This section looks for the pressure at which TaNbN2 (P3m1) has a mean nearest-neighbour distance of 1.9850 Å. A deviation of 0.0010 Å is allowed. The calculations use PET-OMat-S in UPET. Results can be computed for 0, 2.5, 5 and 10 GPa, but not for any other setting.

The first calculation is at 2.5 GPa. The result is 1.9912 Å. So far the result is too high. Since pressure usually brings the atoms closer together, the next setting should be 5 GPa. The run with 5 GPa gives 1.9846 Å. The target of 1.9850 Å is met within the tolerance. The search took two runs. Between the runs, an interpolation puts exactly 1.9850 Å at about 4.85 GPa.